This search looks for the share of Hf replaced by Sc at which HfN (rock salt) reaches a bulk modulus of 254.98 GPa, within 4.00 GPa. I ran the calculations with PBEsol in Quantum ESPRESSO 7.5. I can only run calculations at the following settings: 0, 25, 50, 75 and 100 %.

I started at 100 % and obtained 209.24 GPa. I started at the end of the available range and got a value that was too low. That leaves only the settings on one side, and I continued with 50 %, which gave 257.08 GPa. The result lies within the tolerance of the target, so no further runs are needed.